The aim is to find the share of Si replaced by Na at which SiO2 (rutile) has a lattice parameter a of 4.25 Å to within 0.01 Å. Each run is an r2SCAN calculation in VASP 6.6.1. The accessible settings are limited to 0, 6.25, 12.5 and 25 %.

The search begins at 0 %, with a result of 4.18 Å.

Too low a value from the first run, made at the outermost setting, leaves one side to search. Running 12.5 % next yields 4.25 Å.

That matches the target of 4.25 Å within the tolerance, and the search stops here.